The question: at which biaxial strain in the (010) plane does the volume per atom of Ba2ScNbO6 (Amm2) reach 13.21 Å³, within 0.05 Å³? We answer it with PBEsol calculations in VASP 6.6.1. The setting is limited to a fixed set. It can take -4.5, -3, -1.5 and 0 %, and nothing in between.

Starting at -3 % gives 13.33 Å³.

We try -4.5 % next, because the value is too high and stretching a crystal usually gives it more volume. The run gives 13.06 Å³. The neighbours -4.5 % and -3 % enclose the target of 13.21 Å³. Still, neither result is within the tolerance. The best available setting is -3 %, with 13.33 Å³. A linear estimate places the target at roughly -3.7 %.